## The effective electron mass of crystals of four elements: picking a crystal that meets a target

Our goal is a crystal with an effective electron mass of 0.276 mₑ, allowing 0.020 mₑ either way. There are 15 crystals of four elements to choose from, and each calculation, done with r2SCAN in VASP 6.6.1, covers one of them. All crystal structures were first relaxed with PBEsol, and the calculations were then done on those structures. From earlier calculations we already know the band gap of every candidate:

| candidate | band gap (eV) |
|---|---|
| RbKMnF4 (I4mm) | 2.357 |
| BaCdSbF (P4/nmm) | 0.551 |
| NaNbSO2 (P4/mmm) | 1.225 |
| ZnIn2Te2Se2 (C2) | 1.082 |
| Mg2Ga3InO8 (R-3m) | 3.363 |
| KLaZr2O6 (Pmm2) | 3.813 |
| ZrHfSn2O8 (P422) | 3.556 |
| ZrSi2GeO8 (I-4m2) | 2.170 |
| Na2ZnSiO4 (C222_1) | 3.796 |
| ZrZnAl2N4 (Pm) | 2.929 |
| Al2InB5N8 (I-4m2) | 3.587 |
| Mg3GaInO6 (R3m) | 2.760 |
| Zn2Al2CdO6 (R3m) | 1.039 |
| Mg3ZnCd4Te8 (I-4m2) | 1.823 |
| Zr2HfTiO8 (C222) | 3.480 |

This trend holds for crystals of four elements in earlier results: a larger band gap mostly comes with a larger effective electron mass. It helps us decide which candidate to try.

We start with KLaZr2O6, which gives 0.709 mₑ.

Too high a result points to a smaller band gap, and NaNbSO2, at 1.225 eV, is calculated next, yielding 0.288 mₑ.

The result is close enough, so the search can stop here with this crystal.